### A crystal with a set formation energy among crystals that contain lanthanum

Which of 12 crystals that contain lanthanum has a formation energy of -2.245 eV/atom, within 0.100 eV/atom? Formation energy is calculated one candidate at a time with PBE in VASP 6.6.1. The table gives the volume per atom of each candidate, taken from earlier calculations.

<table>
<tr><th>candidate</th><th>structure</th><th>volume per atom (Å³)</th></tr>
<tr><td>LaGa2Co3</td><td>P6/mmm</td><td>15.62</td></tr>
<tr><td>La2Ni9Si6</td><td>P6/mmm</td><td>15.22</td></tr>
<tr><td>La2TiVO6</td><td>P4/mmm</td><td>12.18</td></tr>
<tr><td>La2CuAgSb4</td><td>P-4m2</td><td>26.11</td></tr>
<tr><td>LaHfNO2</td><td>Pmma</td><td>14.26</td></tr>
<tr><td>LaNi3Pb2</td><td>P6/mmm</td><td>20.31</td></tr>
<tr><td>CaLaGaO4</td><td>I4mm</td><td>13.11</td></tr>
<tr><td>LaZnCrAl3</td><td>Pmma</td><td>19.19</td></tr>
<tr><td>Ba2LaTaO6</td><td>Amm2</td><td>18.41</td></tr>
<tr><td>La2TaNbN4</td><td>P-6m2</td><td>13.47</td></tr>
<tr><td>La2ScAlO6</td><td>P-6m2</td><td>14.54</td></tr>
<tr><td>LaCoO3</td><td>cubic perovskite</td><td>11.28</td></tr>
</table>

For crystals that contain lanthanum, earlier results link a larger volume per atom mostly to a higher formation energy, which guides the next choice. LaGa2Co3 first: -0.334 eV/atom. This is too high, so a crystal with a smaller volume per atom is taken next: LaCoO3, whose volume per atom is 11.28 Å³. It gives -2.219 eV/atom. That meets the target. The search ends with this crystal after two runs.